At which strain along [010] under uniaxial stress does the volume per atom of Co3NiSi8 (C2/m) come to 12.51 Å³, within 0.01 Å³? We answer this with r2SCAN calculations in VASP 6.6.1. The available settings are -1, -0.5, 0, +0.5 and +1 %. No others can be used.

The first run is at 0 %. It gives 12.56 Å³.

The value so far is too high. We know that stretching a crystal usually gives it more volume. The next setting is therefore -1 %. It gives 12.51 Å³.

The result is close enough to 12.51 Å³. No further run is needed.